Goal: find, among 15 crystals of two elements, one with a band gap of 4.517 eV (±0.200 eV). Each candidate is calculated in turn with HSE06@PBE in GPAW 26.7.0. Relaxation was done separately, with r2SCAN. The table gives the mean atomic mass, known beforehand for all candidates.

\begin{tabular}{lrr}
\hline
candidate & structure & mean atomic mass (u) \\
\hline
Si3Ge & C2/m & 39 \\
Si3Sn & Cmcm & 51 \\
CO2 & P3\_221 & 15 \\
GeTe & P6\_3/mmc & 100 \\
Si9C & I-4 & 26 \\
RuP2 & Pnnm & 54 \\
AgCl & Cmcm & 72 \\
ZrO2 & P4\_2/mnm & 41 \\
Cs3Sb & P6\_3/mmc & 130 \\
In3Ru & P4\_2/mnm & 111 \\
LiN3 & R-3m & 12 \\
Ca2Si & antifluorite & 36 \\
MgS & wurtzite & 28 \\
La2O3 & Ia-3 & 65 \\
MgSe & NiAs type & 52 \\
\hline
\end{tabular}

The choice uses a trend from earlier results for crystals of two elements: where the mean atomic mass is higher, the band gap is mostly smaller.

I started with Cs3Sb. Its band gap comes out as 0.568 eV.

Fell short. Next, AgCl, whose mean atomic mass is lower at 72 u, gives 1.787 eV.

Too low. A lower mean atomic mass should help, so the next candidate is Ca2Si, with a mean atomic mass of 36 u. It gives 1.106 eV.

The result of Ca2Si moved away from the target, so the mean atomic mass is only part of the picture. As the value fell short of the target, LiN3, whose mean atomic mass is lower at 12 u, was calculated next and gave 4.888 eV.

A linear estimate from the last two points gives a mean atomic mass of about 14 u. CO2 (15 u) is nearest and gives 8.547 eV.

CO2 breaks the rule of thumb and moves away from the target. The mean atomic mass isn't everything. Since the value is too high, the next candidate is MgS, whose mean atomic mass is higher (28 u). Result: 4.491 eV.

4.491 eV for MgS is close enough to 4.517 eV. That took six runs.